The task is to find, among 12 crystals of three elements, a crystal whose density is 3.32 g/cm³ within 0.10 g/cm³. We use PET-MAD-S 1.6+D3(BJ) in UPET 0.3.1 and calculate one candidate after the other.

The following table gives the known mean atomic mass for each candidate.

```json
[
  {"candidate": "InSbSe3", "structure": "R3m", "mean atomic mass (u)": 95},
  {"candidate": "GaIn2Se3", "structure": "P1", "mean atomic mass (u)": 89},
  {"candidate": "InAlSb2", "structure": "F-43m", "mean atomic mass (u)": 96},
  {"candidate": "In4Se3S", "structure": "C2/m", "mean atomic mass (u)": 91},
  {"candidate": "ZrPtGe", "structure": "half-Heusler", "mean atomic mass (u)": 120},
  {"candidate": "CaCd2As2", "structure": "P-3m1", "mean atomic mass (u)": 83},
  {"candidate": "Cd3Te2S", "structure": "Cm", "mean atomic mass (u)": 104},
  {"candidate": "GaAlP2", "structure": "Pmc2_1", "mean atomic mass (u)": 40},
  {"candidate": "Ga2TeSe", "structure": "P3m1", "mean atomic mass (u)": 87},
  {"candidate": "ZrHfCl8", "structure": "P2", "mean atomic mass (u)": 55},
  {"candidate": "AlBN2", "structure": "P-4m2", "mean atomic mass (u)": 16},
  {"candidate": "Zn2CdS3", "structure": "Imm2", "mean atomic mass (u)": 57}
]
```

For crystals of three elements, a higher mean atomic mass mostly goes with a higher density, according to earlier results. This helps us decide which candidate to try.

We start with InSbSe3. Its density is 6.09 g/cm³. Too high. Next is ZrHfCl8, whose mean atomic mass is lower, at 55 u. Its result is 3.37 g/cm³. At 3.37 g/cm³, the result for ZrHfCl8 meets the target of 3.32 g/cm³. In total, two runs were made.